### Finding the pressure at which Pd (fcc) reaches a target volume per atom

The volume per atom of Pd (fcc) should come to 14.287 Å³, within 0.030 Å³. Calculations in the unnamed plane-wave code with PBEsol show at which pressure this happens. Runs are possible only at 0, 2, 4, 6 and 8 GPa.

Starting at 0 GPa, the calculation returns 14.547 Å³.

The current result is too high. It is known that pressure lowers the volume per atom. This points to 2 GPa, which gives 14.409 Å³.

A linear estimate places the target at about 3.8 GPa. Since 4 GPa is the nearest available setting, the next run uses it and gives 14.279 Å³.

The value falls within the tolerance. No further run is needed.